The task is to find a crystal with a mean nearest-neighbour distance of 1.89 Å, within 0.02 Å. There are 9 crystals of three elements to choose from. We calculate them one by one with PBEsol in GPAW.

The mean atomic mass is already known for every candidate. The table lists it.

```json
[
  {"candidate": "GaAl3As4", "structure": "P-43m", "mean atomic mass (u)": 56.3},
  {"candidate": "Lu3TlC", "structure": "Pm-3m", "mean atomic mass (u)": 148.3},
  {"candidate": "MnFe6Ge", "structure": "P4/mmm", "mean atomic mass (u)": 57.8},
  {"candidate": "CsScBr3", "structure": "cubic perovskite", "mean atomic mass (u)": 83.5},
  {"candidate": "Fe2NiPt", "structure": "Cmmm", "mean atomic mass (u)": 91.4},
  {"candidate": "ZrNb5N6", "structure": "P-6m2", "mean atomic mass (u)": 53.3},
  {"candidate": "Ta4BC", "structure": "P4/nbm", "mean atomic mass (u)": 124.4},
  {"candidate": "AlCu2Sn", "structure": "P-6m2", "mean atomic mass (u)": 68.2},
  {"candidate": "MoTeO6", "structure": "P4/mbm", "mean atomic mass (u)": 39.9}
]
```

The mean atomic mass helps us here. In earlier results for crystals of three elements, crystals with a higher mean atomic mass mostly also had a larger mean nearest-neighbour distance. Our first choice is AlCu2Sn. The calculated mean nearest-neighbour distance is 2.49 Å. This lies above the target. So we move to a lower mean atomic mass. MoTeO6 has 39.9 u and gives 1.89 Å. With this crystal the search is complete.